Finding one of the crystals that contain tellurium with the wanted band gap

The question for this part of the work was which of 9 crystals that contain tellurium reaches a band gap of 2.456 eV, within 0.100 eV. We answered it with PBEsol calculations in CP2K, one candidate after another. The geometries entering these calculations come from an earlier relaxation with r2SCAN.

The table below gives the mean atomic mass of each candidate, which was known before the search began.

| candidate | structure | mean atomic mass (u) |
|---|---|---|
| Hf2TeN2 | P-3m1 | 102.52 |
| Mg3Cd3Te5Se | P3m1 | 93.93 |
| Li2TiTeO6 | R3 | 28.53 |
| Li2HfTeO6 | R3 | 41.60 |
| BaMo3Te3 | P6_3/m | 115.43 |
| MgZnCd2Te4 | Amm2 | 103.11 |
| Pb6Te5Se | P-3m1 | 163.35 |
| Li2ZrTeO6 | R3 | 32.87 |
| TiRuTe | half-Heusler | 92.18 |

Since earlier work on crystals that contain tellurium found that a higher mean atomic mass usually accompanies a smaller band gap, the candidates were chosen with this in mind.

1. We began with Mg3Cd3Te5Se and obtained a band gap of 0.626 eV.
2. With the value below the target, we moved to Li2TiTeO6, whose mean atomic mass of 28.53 u is lower, and found 2.410 eV.

The search therefore stopped with this crystal as the one being looked for.